The task is to pick out, among 12 crystals that contain zinc, one with a minimum direct gap of 3.31 eV, within 0.10 eV. Each candidate is calculated in turn with LDA (VWN) in FLEUR MaX-R8.1. The crystal structures used here had previously been brought to equilibrium with PBEsol.

For every candidate, the mean atomic mass is known in advance and given in the following table.

| candidate | structure | mean atomic mass (u) |
|---|---|---|
| ZnO | zinc blende | 40.7 |
| CaZnAsI | Pmm2 | 76.8 |
| ZnSiN2 | P3m1 | 30.4 |
| ZnBeS2 | P-4m2 | 34.6 |
| ZnCd2HgS4 | P3m1 | 77.4 |
| Zn2CdTeSe2 | P3m1 | 88.1 |
| Mg3ZnO4 | Pm-3m | 25.3 |
| MgZnSe2 | P3m1 | 61.9 |
| Zn3HgSeS3 | P3m1 | 71.5 |
| Mg3ZnO4 | R-3m | 25.3 |
| Zn3CdO4 | P3m1 | 46.6 |
| MgZn2S3 | P3m1 | 41.9 |

Past results for crystals that contain zinc suggest that a higher mean atomic mass mostly comes with a smaller minimum direct gap. The search leans on that tendency when picking candidates. For MgZn2S3, the first crystal tried, the result is 2.15 eV. Being too low, the result points towards a lower mean atomic mass, so Mg3ZnO4 (Pm-3m) is tried next. Its mean atomic mass is 25.3 u, and it yields 3.37 eV. This is within the tolerance of the target value, so this crystal is the answer.